Let's find, for GaN (wurtzite), the biaxial strain in the (10-10) plane at which the electronic permittivity is 6.231, allowing 0.020 either way. The calculations are done with PBEsol in the unnamed code. Here the choice is fixed in advance: a run is possible at 0, +1, +2 and +3 % and at no other setting.

Starting with +2 %, the result is 6.099. Too low, then. With a single point there's no telling which direction helps, so we try 0 % and get 5.901. If the change were linear, the target would be at about +3.3 %. Nearest to that is +3 %, and the run there gives 6.226. Close enough to 6.231, and the search ends after three runs.